**Matching a wanted phonon-limited resistivity at 300 K among crystals of four elements**

The question is which of 11 crystals of four elements has a phonon-limited resistivity at 300 K of 11 μΩ cm, within 2 μΩ cm. The phonon-limited resistivity at 300 K is calculated with PBEsol in the unnamed code, for one candidate at a time. Below, the Fermi velocity of each candidate is given. All values stem from earlier calculations.

```
candidate,mean Fermi velocity (×10⁵ m/s)
TaNbRuW (F-43m),3.3
ZrHfSiB (P4/mmm),6.8
TiVCN (R3m),4.4
TiNbCN (R3m),6.5
NiAuSnSb (P3m1),7.3
TaMoAsC (P3m1),3.1
AgIrWMo (Pmm2),3.9
TiTaAlRh (P4mm),3.0
NbVCS (R3m),3.5
VWSiC (Pmm2),2.8
TaAlCoIr (P4mm),4.6
```

Among crystals of four elements, the Fermi velocity and the phonon-limited resistivity at 300 K mostly move in opposite directions. So a higher Fermi velocity points to a lower phonon-limited resistivity at 300 K. This guides the next choice.

The first candidate is AgIrWMo. Its phonon-limited resistivity at 300 K comes out as 28 μΩ cm.

The value is too high. So the search moves to a higher Fermi velocity. The next candidate is TaAlCoIr (4.6 ×10⁵ m/s), which gives 16 μΩ cm.

This lies above the target. A crystal with a higher Fermi velocity is tried next: TiNbCN, at 6.5 ×10⁵ m/s. The result is 18 μΩ cm.

This is further from the target than before, although the rule of thumb said otherwise. The case of TiNbCN shows that the Fermi velocity is not all that counts. The search goes on. Since the result exceeds the target, the next candidate has a higher Fermi velocity. We take ZrHfSiB (6.8 ×10⁵ m/s) and find 11 μΩ cm.

This is the crystal that was looked for. The search ends here.